In this exercise we search among 11 crystals that contain arsenic for one whose Young's modulus is 90.89 GPa within 2.00 GPa. Each candidate is calculated in turn with PBEsol in the unnamed code.

Earlier calculations give the formation energy of each candidate, as listed in the table below.

| candidate | formation energy (eV/atom) |
|---|---|
| Al3InSbAsP2 (Pmm2) | -0.319 |
| Mo2AsP (P-6m2) | -0.529 |
| Al3Sb5As4P4 (P1) | -0.056 |
| GaIn3As4 (P3m1) | -0.192 |
| In3AsP2 (I-4m2) | -0.198 |
| Al2GaSb2As (Cm) | -0.198 |
| Ca3Ag3As2P (P-6) | -0.813 |
| LiAsSe2 (R-3m) | -0.552 |
| AlGa3Sb3As (Cm) | -0.156 |
| GaIn2AsP2 (Cm) | -0.235 |
| Ca3GeAs (Pm-3m) | -0.511 |

For crystals that contain arsenic, earlier results indicate that formation energy and Young's modulus mostly run against each other. A higher formation energy tends to mean a smaller value of Young's modulus, and we let this steer the search. Beginning with Al3Sb5As4P4, we find 36.94 GPa. The value lies below the target, so the next candidate should have a lower formation energy. We take In3AsP2, with -0.198 eV/atom, and obtain 78.24 GPa. Joining the last two results by a straight line, we expect the target near a formation energy of -0.241 eV/atom. The closest remaining candidate is GaIn2AsP2, at -0.235 eV/atom, which yields 88.73 GPa. This is too low, so we turn to a crystal with a lower formation energy: Al3InSbAsP2, whose formation energy is -0.319 eV/atom. It gives 90.86 GPa. The result meets the condition, so this is the crystal sought, found after four runs.